For As (Cmce), the aim is to find the number of layers at which the band gap comes to 0.341 eV within 0.040 eV. Calculations with LDA, carried out in GPAW, settle the matter. It should be said that the structures were not relaxed in these calculations but had been relaxed beforehand with r2SCAN+D3(BJ). It should be kept in mind that the available settings are restricted to 1, 2, 3 and 5 layers, and no calculation can be performed between or beyond them.

A first calculation at 1 layer yields 0.756 eV. The search began at an end of the available settings, where the result proved too high. With every remaining option on the opposite side, the natural next step was 3 layers, and it produced 0.172 eV. Since the target falls between the values found at 1 layer and 3 layers, we try 2 layers, which lies between them, and obtain 0.362 eV. That is close enough to 0.341 eV, so no further run is needed.